### Search over shear strain between [11-20] and [1-100] for a target mean nearest-neighbour distance in LaScAl2O6 (P-3m1)

For LaScAl2O6 (P-3m1), the goal is a mean nearest-neighbour distance of 1.9249 Å within 0.0004 Å, and the shear strain between [11-20] and [1-100] that gives it is sought through r2SCAN calculations in the unnamed code. Runs are possible at 0, +1.12, +2.25 and +3.38 % only, so the answer has to be one of these settings.

Starting at 0 %, the calculation gives 1.9303 Å. Starting at the edge of the range produced a result that was too high. The search therefore continues on the one remaining side with +2.25 %, for which the calculation gives 1.9248 Å. With this value inside the tolerance, the search stops after two runs.